### The band gap of crystals that contain hafnium and the choice of a candidate

This search covers 9 crystals that contain hafnium. The target is a band gap of 3.436 eV, within 0.100 eV, calculated with PBEsol in CP2K for one candidate at a time. Structural relaxation had been carried out earlier with r2SCAN, not with the method of these calculations.

The table below gives the known mean atomic mass of every candidate.

```
candidate	structure	mean atomic mass (u)
KScHf2O6	Amm2	54
HfTa2N3	P-3m1	97
Ba4Zr2HfTiO12	I4mm	58
Ca3HfTiO7	I4mm	38
HfZnO3	R-3	58
SrCaZrHfO6	F-43m	49
Hf2Al3Ni	R-3m	83
BaSrZrHfO6	F-43m	59
HfNb2NiSi4	Pm	67
```

Earlier results for crystals that contain hafnium show that those with a higher mean atomic mass mostly have a smaller band gap. This guides the choice of candidates.

Starting with HfTa2N3, the result is 0.000 eV.

This is too low, so a crystal with a lower mean atomic mass is taken next: BaSrZrHfO6, whose mean atomic mass is 59 u. It gives 3.325 eV.

As the value is below the target, Ba4Zr2HfTiO12 is tried next, having a lower mean atomic mass (58 u). It yields 2.563 eV.

Contrary to expectation, the result for Ba4Zr2HfTiO12 moved away from the target. This shows that the mean atomic mass alone is not decisive. The search proceeds. Since the result is too low, SrCaZrHfO6 is chosen next for its lower mean atomic mass of 49 u. The result is 3.423 eV.

The crystal therefore meets the requirement, and the search stops after four runs.